We want to find the biaxial strain in its plane at which TiSnS4 (single layer) has an electron affinity of 6.425 eV, within 0.003 eV. The runs are done with r2SCAN in GPAW 26.7.0. Keep in mind that the geometries come from a PBE relaxation carried out beforehand. Keep in mind that calculations are available only at -2.4, -1.2, 0, +1.2 and +2.4 %, so the answer has to be one of these settings.

We start at 0 % and obtain 6.417 eV.

The value is below the target. With only one point we cannot yet tell the direction, so we try -2.4 %, which gives 6.358 eV.

Moving away from the target tells us to reverse. A run at +2.4 % yields 6.439 eV.

The linear estimate through the last two runs is about +1.6 %. At +1.2 %, the nearest setting available, the result is 6.430 eV.

Between 0 % and +1.2 % there is no further setting to try, and neither of them is within the tolerance of the target, which lies between their results. The best we can report is +1.2 %, giving 6.430 eV. If we draw a straight line between the two results, it crosses 6.425 eV near +0.7 %.